Finding a crystal with the wanted electron affinity among films with (001) faces that contain fluorine

The question was which of 14 films with (001) faces that contain fluorine had an electron affinity of 2.1 eV, within 0.1 eV. I calculated the electron affinity for one candidate at a time with PBEsol in Quantum ESPRESSO. Values of mean nearest-neighbour distance for all candidates were available from earlier calculations, as follows:

| candidate | crystal structure | film | mean nearest-neighbour distance (Å) |
|---|---|---|---|
| Li4NF(001) | I4_1/a | 9.8 Å | 1.90 |
| MnF2(001) | rutile | 6.6 Å | 1.99 |
| NaMgF3(001) | Pnma | 5.3 Å | 2.00 |
| FeF2(001) | rutile | 5.6 Å | 1.92 |
| Li2TiF6(001) | P4_2/mnm | 4.5 Å | 1.88 |
| CsReN2F2(001) | C2/c | 9.2 Å | 1.99 |
| CdPbF4(001) | – | 8 Å, Cd at the surface | 2.27 |
| SnPbF4(001) | – | 8 Å, Sn at the surface | 2.28 |
| NaZnF3(001) | Pnma | 5.4 Å | 2.03 |
| CaF2(001) | Pnma | 13.9 Å | 2.26 |
| PbF2(001) | P4_12_12 | 6.0 Å | 2.31 |
| K2MnF4(001) | I4/mmm | 13.1 Å | 2.25 |
| KF(001) | rock salt | 21.3 Å | 2.64 |
| NaF(001) | rock salt | 11.6 Å | 2.32 |

Earlier results for films with (001) faces that contain fluorine showed that those with a larger mean nearest-neighbour distance mostly had a smaller electron affinity, so I used that to guide the choice.

I started with CdPbF4(001), which gave 3.6 eV.

Too high, so I moved to a larger mean nearest-neighbour distance and tried NaF(001), whose mean nearest-neighbour distance is 2.32 Å. The result was 1.1 eV.

Joining the last two results with a straight line gave about 2.30 Å for the mean nearest-neighbour distance needed. I picked PbF2(001) (2.31 Å), the nearest one left, and got 2.1 eV.

The result was within the tolerance, so the search among the crystals ended here after three runs.